Identifying a crystal with a chosen mean nearest-neighbour distance among crystals that contain magnesium

Among 9 crystals that contain magnesium, the aim is a mean nearest-neighbour distance of 2.7835 Å (tolerance 0.0300 Å). Candidates are calculated one by one using PBE in VASP 6.6.1. The following table gives the known mean atomic mass of every candidate.

| candidate | structure | mean atomic mass (u) |
|---|---|---|
| Mg5PbTe5Se | P3m1 | 87.14 |
| CsRbMg2F6 | P-6m2 | 38.10 |
| MgF2 | fluorite | 20.77 |
| Mg2ZnCdTe2Se2 | Cmm2 | 79.94 |
| Mg2CdHgTe4 | Cm | 109.00 |
| MgTe | rock salt | 75.95 |
| MgCdSeS | P3m1 | 61.94 |
| Mg3ZnSeS3 | Cm | 39.18 |
| Mg2Ge3O8 | P6_3mc | 30.35 |

The choice of the next candidate follows a trend seen in earlier results for crystals that contain magnesium: a higher mean atomic mass mostly accompanies a larger mean nearest-neighbour distance. The search begins with Mg2CdHgTe4. Its calculated mean nearest-neighbour distance is 2.8299 Å. This is too high, so a crystal with a lower mean atomic mass follows: Mg5PbTe5Se, with 87.14 u. It gives 2.7863 Å. No further candidates need to be examined, since this crystal meets the tolerance.